Goal: an elastic constant C13 of 58.86 GPa for GaAlN2 (R-3m), within 1.00 GPa, by adjusting the strain along [0001] under uniaxial stress. All runs use PBEsol in Quantum ESPRESSO 7.5. The workflow only runs at a fixed set of settings, so I can choose among -0.8, 0, +0.8 and +1.6 % and no other values.

At 0 %, the first calculation yields 77.51 GPa. The value is above the target. With a single run I cannot tell which direction lowers it, so I try −0.8 % next and get 87.27 GPa.

From the last two runs, a linear estimate gives roughly +1.53 %. I use +1.6 %, as close as the settings allow, and get 58.55 GPa. This result is close enough to the target of 58.86 GPa, and I end the search after three runs.